The task is to find a pressure for YRu2Si2 (I4/mmm). At that pressure, the volume per atom should be 15.24 Å³, within 0.05 Å³. Calculations with PBEsol in the unnamed plane-wave code answer this. The settings at which a calculation may be performed are restricted to 0, 4, 8 and 12 GPa.

The first result is 16.27 Å³. It comes from the run at 0 GPa. So far the result was too high. It is known that pressure lowers the volume per atom. That pointed to 4 GPa as the next setting. The run gave 15.89 Å³.

A straight line through the last two runs reaches the target at about 10.8 GPa. The nearest available setting is 12 GPa. It gives 15.27 Å³. This is within the tolerance. The search ends here.